# Matching a set density within crystals that contain oxygen

Among 13 crystals that contain oxygen, the search looks for a density of 5.57 g/cm³, within 0.30 g/cm³. Each candidate receives its own calculation with r2SCAN in VASP 6.6.1.

The table below gives the known mean atomic mass for all candidates.

```
candidate        mean atomic mass (u)
MgO (P6_3mc)                       20
Li3BrO (Pm-3m)                     23
MgO2 (I4/mcm)                      19
H4CO (P1)                           5
PbO (wurtzite)                    112
CsTe2O6 (Fd-3m)                    54
PbHNO4 (P1)                        41
SiO2 (P4_12_12)                    20
TiO2 (fluorite)                    27
GdO (P4mm)                         87
CaVAgO4 (Pnma)                     38
ZnO (P4_2/mnm)                     41
Cd2TeO (P4/mmm)                    92
```

In earlier results for crystals that contain oxygen, the density is mostly higher when the mean atomic mass is higher. The candidates are chosen with this in mind.

1. The first result, for TiO2, is 4.78 g/cm³.
2. Since the value lies below the target, the search picks PbHNO4, whose mean atomic mass of 41 u is higher. It gives 4.98 g/cm³.
3. A straight line through the last two results puts the target at a mean atomic mass of about 82 u. Among the remaining candidates, GdO comes nearest (87 u) and gives 10.71 g/cm³.
4. That is too high, so the next candidate has a lower mean atomic mass: CsTe2O6, with a mean atomic mass of 54 u. It gives 5.67 g/cm³.

The search ends here, after four runs, with this crystal as the answer.